This page records a search for the strain along the line at right angles to a shortest lattice vector under uniaxial stress that brings the ionisation energy of CrClO (single layer) to 6.416 eV (tolerance 0.008 eV), using r2SCAN as implemented in VASP 6.6.1. Results can be obtained at -1, -0.5, 0, +0.5 and +1 %, but not at intermediate or further settings.

At 0 %, the initial calculation yields 6.500 eV. A second run at +1 % is needed to find the direction, since the value so far is too high. It returns 6.573 eV. A linear estimate from the last two results places the target near -1.15 %, so the next run is made at -1 %, yielding 6.420 eV. The result is within the tolerance, so no further runs are needed. The search required three runs in total.

The table below lists each run described above, in the sequence in which it was performed.

| strain (%) | ionisation energy (eV) |
|---|---|
| 0 | 6.500 |
| 1 | 6.573 |
| -1 | 6.420 |